Here the question is which of 14 crystals that contain phosphorus reaches a band gap of 2.405 eV, give or take 0.060 eV. The band gap is computed for one candidate at a time, with HISS in the unnamed code. The crystal structures used here had been relaxed beforehand with r2SCAN. The following table lists the candidates together with their known mean atomic mass.

| candidate | structure | mean atomic mass (u) |
|---|---|---|
| Al6SbAs3P2 | P3m1 | 47.5 |
| In2B3As2P3 | R3m | 50.5 |
| Ga2CuPSe2 | I-4m2 | 65.3 |
| Ga4In3P7 | R3m | 60.0 |
| GaP | zinc blende | 50.3 |
| GaB5P6 | P31m | 25.8 |
| GaP | wurtzite | 50.3 |
| Ga6Sb5P | Pmm2 | 88.2 |
| In2CuPSe2 | I-4m2 | 80.4 |
| Al2CuPSe2 | I-4m2 | 51.1 |
| B3SbAsP | P3m1 | 43.3 |
| Al2GaInP4 | P3m1 | 45.3 |
| MgCdPb2P4 | I-4 | 84.4 |
| ZnP2 | Pna2_1 | 42.4 |

We can use a trend from earlier results for crystals that contain phosphorus: those with a higher mean atomic mass mostly show a smaller band gap. Starting with Ga4In3P7, we obtain 2.019 eV. Because the last result is too low, the next choice is Al2CuPSe2, a crystal with a lower mean atomic mass (51.1 u). It gives 2.424 eV. This crystal meets the target within the tolerance, and no further candidates need to be checked.